# Looking among films that contain germanium for one with a given ionisation energy

Here the task is to pick, out of 8 films that contain germanium, one whose ionisation energy is 5.2 eV, within 0.2 eV. Each candidate is run separately with HISS in the unnamed plane-wave code. Before these runs, all structures were relaxed with HSE06. Earlier calculations give the band gap of every candidate, listed below.

| candidate | crystal structure | film | band gap (eV) |
|---|---|---|---|
| Ga2GeTe(110) | I-42d | 16.8 Å | 1.32 |
| In2GeTe(110) | I-42d | 9.0 Å | 1.46 |
| K2Ge2Pb2O7(10-10) | P-3 | 15.0 Å | 4.25 |
| GeN2(001) | Pa-3 | 4.7 Å | 2.90 |
| GeO2(101) | P4_12_12 | 4.1 Å | 6.54 |
| SrGeF6(110) | Fm-3m | 14.9 Å | 8.12 |
| Ag2GeTeS2(100) | Imm2 | 6.2 Å | 1.69 |
| Ca2Ge3O8(110) | C2/m | 10.3 Å | 5.78 |

Going by earlier results for films that contain germanium, those with a larger band gap mostly have a higher ionisation energy. This guides which one to try.

Starting with Ag2GeTeS2(100), the result is 6.1 eV. With the last result too high, Ga2GeTe(110) follows (band gap 1.32 eV, which is smaller), and it gives 5.1 eV. This crystal matches 5.2 eV within tolerance, which ends the search.